The question is at what pressure the lattice parameter c of CoBC (P-6m2) equals 3.584 Å, give or take 0.003 Å. Each run is a PBE calculation in GPAW 26.7.0. The available settings are 0, 1.5, 3 and 6 GPa, and no others.

At 0 GPa, the result is 3.603 Å.

We are too high at the moment. Since pressure usually shortens the lattice parameters, 1.5 GPa is the sensible next step. It comes out at 3.584 Å.

That matches 3.584 Å within the tolerance, so no more runs are needed.